**Search among crystals of space group R-3m for a target elastic constant C33**

This section describes a search among 16 crystals of space group R-3m for an elastic constant C33 of 44.46 GPa, with a tolerance of 10.00 GPa. Calculations are performed with PBEsol in VASP 6.6.1, one candidate at a time.

The following table lists the volume per atom of every candidate, as known from earlier calculations.

| candidate | volume per atom (Å³) |
|---|---|
| Ni2PtSi4 | 13.500 |
| LaTlSe2 | 30.793 |
| NaYSe2 | 24.924 |
| Ti2Ni3S2 | 13.012 |
| LiInS2 | 18.314 |
| Mg3ZnSe4 | 19.757 |
| LiSbS2 | 19.748 |
| Sr2NCl | 22.452 |
| YSc2GaN4 | 11.500 |
| P | 15.102 |
| Rb4HgP2 | 38.903 |
| Al2CO | 9.953 |
| Sr2PCl | 29.041 |
| NaTlO2 | 13.488 |
| ScAlIn2N4 | 11.183 |
| Al2AsP | 17.028 |

Candidates are selected using a trend found in earlier results for crystals of space group R-3m: those with a larger volume per atom mostly have a lower elastic constant C33. A first calculation is made for Mg3ZnSe4, yielding 127.77 GPa. This result is above the target, so a crystal with a larger volume per atom is taken next: NaYSe2, whose volume per atom is 24.924 Å³. It gives 58.26 GPa. A linear estimate from the last two results places the target near a volume per atom of 25.950 Å³. The closest remaining candidate is Sr2PCl, at 29.041 Å³, which yields 45.14 GPa. The target is met by Sr2PCl, with a value of 45.14 GPa. The search required three runs.